To find the share of S replaced by Se at which the mean nearest-neighbour distance of BiSI (Pnma) is 2.8216 Å, within 0.0050 Å, I ran a series of calculations with r2SCAN in VASP. Runs are possible only at 0, 25, 50, 75 and 100 %, so that is the set of settings to choose from.

To begin with I tried 75 %, which gave 2.8655 Å. Since the result was too high and one point alone gives no direction, I added a run at 100 %, which came out at 2.8891 Å. A linear estimate from the last two runs gives roughly 28 %, and since 25 % is the nearest available setting, I ran that and obtained 2.8186 Å. Since this lies within the tolerance, the search was complete after three runs.